**A search of crystals of four elements for a given maximum zone-centre phonon frequency without LO shift**

The search covers 11 crystals of four elements for a maximum zone-centre phonon frequency without LO shift of 316.7 cm⁻¹ ± 20.0 cm⁻¹. Each candidate is calculated separately with PET-MAD-S 1.6 in UPET.

For each candidate, the bulk modulus is available from earlier calculations. The values are as follows.

| candidate | structure | bulk modulus (GPa) |
|---|---|---|
| HgSnPb2Te4 | P4/mmm | 38.51 |
| WMoP3N | Cm | 160.77 |
| In2Cu2SeS3 | C2 | 66.61 |
| Hg4Te2SeS | P3m1 | 42.09 |
| Hg8Te4Se3S | C2/m | 56.58 |
| Zn3Be2SeS4 | I-4m2 | 79.60 |
| CaMoGeO6 | P312 | 115.42 |
| ScAl2GaN4 | P3m1 | 180.77 |
| Pd3PtSi2Ge2 | Pm | 140.65 |
| CsY2CuS4 | Cmcm | 57.48 |
| TaWCN | R3m | 286.44 |

In earlier results for crystals of four elements, the bulk modulus and the maximum zone-centre phonon frequency without LO shift mostly rise together. A candidate with a higher bulk modulus is therefore expected to have a higher maximum zone-centre phonon frequency without LO shift.

Pd3PtSi2Ge2 is calculated first and gives 338.0 cm⁻¹. CaMoGeO6 follows, chosen for its lower bulk modulus of 115.42 GPa. Result: 758.8 cm⁻¹. CaMoGeO6 does not follow the rule of thumb. Its result moved away from the target, so bulk modulus alone does not decide. To bring the value down, HgSnPb2Te4 (bulk modulus 38.51 GPa, so lower) is tried: 114.9 cm⁻¹. A straight line through the last two results puts the target at a bulk modulus of about 62.61 GPa. Closest among those left is In2Cu2SeS3 (66.61 GPa), which gives 308.5 cm⁻¹. The target is met within the tolerance, and this crystal ends the search.